We look for a crystal among 14 crystals of the Cu3Au type whose transverse speed of sound is 4.04 km/s, to within 0.10 km/s. Each candidate is calculated in turn with PBEsol, using Quantum ESPRESSO. Each candidate's mean atomic mass, which is known beforehand, is given below.

```
candidate	mean atomic mass (u)
Au3Pb	199.5
Cd3Mo	108.3
TiAl3	32.2
TaRu3	121.0
SrLa3	126.1
Pd3Sn	109.5
ScRh3	88.4
TaIr3	189.4
Ag3Hg	131.1
AgMo3	98.9
InAg3	109.6
FeNi3	58.0
ZrAl3	43.0
YPt3	168.5
```

Among crystals of the Cu3Au type, a higher mean atomic mass has mostly gone together with a lower transverse speed of sound in earlier results. The search uses this as a guide. The search begins with Ag3Hg. Its calculated transverse speed of sound is 1.51 km/s. This is too low, so a crystal with a lower mean atomic mass is next: TiAl3, whose mean atomic mass is 32.2 u. It gives 4.63 km/s. From a linear estimate through the last two results, the target lies near a mean atomic mass of 50.9 u. The closest remaining candidate is FeNi3, at 58.0 u, which gives 3.49 km/s. A straight line through the last two results places the target at a mean atomic mass of about 45.6 u. The closest remaining candidate is ZrAl3 (43.0 u), which gives 4.10 km/s. ZrAl3 meets the target with 4.10 km/s.